Finding a crystal with a set maximum zone-centre phonon frequency without LO shift among crystals of space group P4/mmm

Which of 10 crystals of space group P4/mmm has a maximum zone-centre phonon frequency without LO shift of 259.2 cm⁻¹, within 30.0 cm⁻¹? We calculate the maximum zone-centre phonon frequency without LO shift one candidate at a time with PBEsol in SIESTA.

The table below lists the volume per atom for each candidate, taken from earlier calculations.

| candidate | volume per atom (Å³) |
|---|---|
| Zr2CN | 12.3 |
| KRu2BiO6 | 12.0 |
| AlH2F | 10.8 |
| Ti2CN | 9.6 |
| Hf2CN | 11.8 |
| AlNi | 11.8 |
| AgMo3 | 15.8 |
| NaBi | 28.0 |
| ScTa | 19.5 |
| Ca2ZrHfO6 | 13.6 |

Earlier results for crystals of space group P4/mmm show that those with a larger volume per atom mostly have a lower maximum zone-centre phonon frequency without LO shift. We use this to guide the choice.

The calculation for Ca2ZrHfO6, our first candidate, gives a maximum zone-centre phonon frequency without LO shift of 841.8 cm⁻¹. The value is above the target. A larger volume per atom is therefore sought, and ScTa (19.5 Å³) is calculated next, giving 140.9 cm⁻¹. That's too low, so next is a crystal with a smaller volume per atom: AgMo3, at 15.8 Å³. It gives 258.3 cm⁻¹. That matches the target within the tolerance. This crystal is the one we were looking for.